For TaN (WC type), the question was at which thickness of a film with (11-20) faces its density of states near the Fermi level would equal 0.58 states/eV per atom, within 0.01 states/eV per atom. It was answered with PBE calculations run in GPAW 26.7.0. Runs were possible only at 5.9, 7.4, 8.9 and 10.3 Å.

The first calculation was done at 7.4 Å and gave 0.54 states/eV per atom. Since the result was too low and a single run did not show the direction, 8.9 Å was tried next. The value there was 0.52 states/eV per atom.

The step had been in the wrong direction. A run at 5.9 Å, on the opposite side, gave 0.58 states/eV per atom. The target of 0.58 states/eV per atom was reached at 5.9 Å, with 0.58 states/eV per atom, after three runs.